We sought the biaxial strain in the (010) plane at which the in-plane stress of HfSnO4 (P2_1/m) reached -2.735 GPa to within 0.300 GPa, using PBEsol calculations in VASP 6.6.1. Runs were possible only at -1, -0.5, +0.5 and +1 %.

A first run at -0.5 % gave -1.387 GPa. Because more stretching needs more tensile stress, and the value so far was too high, we moved to -1 %. It gave -2.829 GPa. That met the target. The final setting was -1 %, giving -2.829 GPa, after two runs.